# A search of crystals of two elements for a given density

The target is a density of 10.0 g/cm³, within 0.3 g/cm³. The candidates are 11 crystals of two elements. They are calculated one after the other with rSCAN in VASP.

For guidance, here is the known mean atomic mass of each candidate:

```
candidate  structure  mean atomic mass (u)
P3N5            Imm2                    20
MgSe       NiAs type                    52
YIn        CsCl type                   102
BaS        rock salt                    85
Si3Sn           Fmm2                    51
Ta2As3          C2/m                   117
ScTa           P-3m1                   113
Nb3Bi          Pm-3n                   122
SnS        rock salt                    75
ZnCu       CsCl type                    64
Sc2O3          P-3m1                    28
```

Earlier work on crystals of two elements links mean atomic mass to density. A higher mean atomic mass mostly comes with a higher density. The choice of candidates follows this.

The search begins with ScTa. The result is 9.1 g/cm³. Too low. Next comes Nb3Bi, whose mean atomic mass is higher at 122 u. Its result is 10.5 g/cm³. A linear estimate from the last two results points to a mean atomic mass of about 119 u. The closest candidate left is Ta2As3, with 117 u. Its result is 10.1 g/cm³. This is within the tolerance. The search is complete.